# Search for the share of In replaced by Al that gives Ga2In3Sb5 (C2) a target formation energy

The question is at which share of In replaced by Al the formation energy of Ga2In3Sb5 (C2) reaches -0.1245 eV/atom, within 0.0020 eV/atom. Calculations with SevenNet-l3i5 in SevenNet 0.13.0 answer it. Calculations can be performed at 0, 33.3, 66.7 and 100 % and at no other setting.

At 33.3 %, the first run gives -0.1356 eV/atom.

This value is too low. One run does not show which way to go. A second run is therefore made at 100 %. It gives -0.1578 eV/atom.

Turning around, the next run is at 0 %. The result is -0.1255 eV/atom.

This lies within the tolerance. The search ends after three runs.